# The degree of spin polarisation near the Fermi level of crystals of space group R-3c: selection of a crystal with the wanted value

The degree of spin polarisation near the Fermi level is calculated with PBEsol in GPAW 26.7.0 for one candidate at a time, until one of 11 crystals of space group R-3c gives 46.06 % within 3.00 %.

The mean atomic mass, already known for each candidate, is listed below.

```
candidate  mean atomic mass (u)
NiCl3                        41
LaVO3                        48
VBO3                         22
InFeO3                       44
Fe2O3                        32
TiBO3                        21
YTiO3                        37
FeCO3                        23
NiAsO3                       36
YNiO3                        39
LaFeO3                       49
```

For crystals of space group R-3c, earlier calculations indicate that the degree of spin polarisation near the Fermi level is mostly lower where the mean atomic mass is higher. Candidates are selected with this in mind. For YTiO3, the first candidate, the degree of spin polarisation near the Fermi level comes out as 67.12 %. The result is too high. InFeO3, whose mean atomic mass is higher at 44 u, follows and gives 47.80 %. With two runs made in total, this crystal is identified as the one sought.